Among 13 sheets that contain selenium, which reaches an electron affinity of 4.98 eV to within 0.04 eV? GPAW 26.7.0 calculations with PBEsol+D3, one candidate at a time, will tell. The calculations use structures relaxed previously with PBE+D3(BJ).

For every candidate, the band gap is already available from previous calculations and is listed below.

```
candidate                     form  band gap (eV)
InBiSe3               single layer           0.58
Ga3SeS2                   2 layers           1.71
BiSbTe2Se  turned 180°, Te over Sb           0.50
InSe                      3 layers           1.29
Sb2Te2Se              single layer           0.70
SnSeS                     5 layers           0.71
Bi2TeSe2              single layer           1.09
In2SeS                    2 layers           1.07
Bi2Se3                    3 layers           0.38
BiSbTeSe2     parallel, Se over Sb           0.62
GaInSe2                   4 layers           0.61
Sb2Se3                    2 layers           0.72
GeSn2Se6              single layer           0.47
```

In earlier results for sheets that contain selenium, band gaps and electron affinities mostly move in opposite directions: a larger band gap, a smaller electron affinity. The selection follows this trend.

The first candidate is In2SeS, with an electron affinity of 4.91 eV. Below the target. Next is Sb2Se3, whose band gap is smaller at 0.72 eV, with a result of 4.15 eV. Sb2Se3 gives a result further from the target than its band gap would suggest. The band gap is not all that counts, and the search goes on. Since that is too low, Bi2Se3, with a smaller band gap of 0.38 eV, is next. Result: 4.98 eV. It meets the target 4.98 eV, and the search ends with this crystal.